Among 11 crystals that contain bismuth, a crystal with a transverse speed of sound of 1.31 km/s, within 0.05 km/s, is sought. The candidates are calculated individually with SevenNet-0 in SevenNet 0.13.0.

Previous calculations give the following mean nearest-neighbour distances for the candidates.

```
candidate,mean nearest-neighbour distance (Å)
FeSnBi2O6 (R3),2.139
RbLi2BiI6 (Fm-3m),3.380
KBa4Bi3O (I4/mcm),2.975
LiScBi2O7 (C2),2.048
Bi4PIO4 (C2/m),2.465
Sr2ScBiO6 (P4/mmm),2.228
In4BiAs3 (P-43m),2.735
ScFeBiSbO6 (R3),2.050
Sr4Bi2O (I4/mmm),2.892
Al3BiO6 (C2),1.787
MgCuBi (half-Heusler),2.796
```

In earlier results for crystals that contain bismuth, the mean nearest-neighbour distance and the transverse speed of sound mostly move in opposite directions, so that a larger mean nearest-neighbour distance tends to accompany a lower transverse speed of sound. This informs the choice of candidate. For the first candidate, FeSnBi2O6, the transverse speed of sound comes out as 1.88 km/s. Since the value exceeds the target, the next candidate has a larger mean nearest-neighbour distance. This is In4BiAs3 (2.735 Å), which yields 1.50 km/s. A straight line through the last two results puts the target at a mean nearest-neighbour distance of about 3.033 Å. Of the remaining candidates, KBa4Bi3O comes closest (2.975 Å), and it gives 1.45 km/s. The value lies above the target. Moving to a larger mean nearest-neighbour distance, the next choice is RbLi2BiI6 (mean nearest-neighbour distance: 3.380 Å), with the result 1.30 km/s. This is the crystal that was sought, and the search ends here.